Using PET-MAD-S 1.6 in UPET 0.3.1, we went through 11 crystals that contain strontium one candidate at a time, looking for one with a mean nearest-neighbour distance of 2.8051 Å, within 0.0500 Å.

Below, the candidates are listed together with their known mean atomic mass.

| candidate | structure | mean atomic mass (u) |
|---|---|---|
| Ba2SrTiMoO8 | R3m | 48.8 |
| SrPbF4 | R-3m | 61.8 |
| Sr3PbO | Pm-3m | 97.2 |
| SrMg2Bi2 | P-3m1 | 110.8 |
| SrMg2 | P6_3/mmc | 45.4 |
| SrLiAlF6 | P312 | 26.2 |
| BaSrO2 | P-6m2 | 64.2 |
| SrHfCl2 | P-3m1 | 84.3 |
| BaSrHgAs2 | P3m1 | 115.1 |
| SrBPF10 | P-62m | 24.6 |
| SrH2 | fluorite | 29.9 |

Among crystals that contain strontium, a higher mean atomic mass has mostly gone together with a larger mean nearest-neighbour distance in earlier results. This trend guides which candidate we try next.

1. We begin with BaSrO2, whose mean nearest-neighbour distance comes out at 2.6350 Å.
2. Since the value is too low, the next candidate should have a higher mean atomic mass. We chose SrHfCl2, with 84.3 u, and found 2.8197 Å.

This meets the target of 2.8051 Å within the tolerance, so the search ends with this crystal.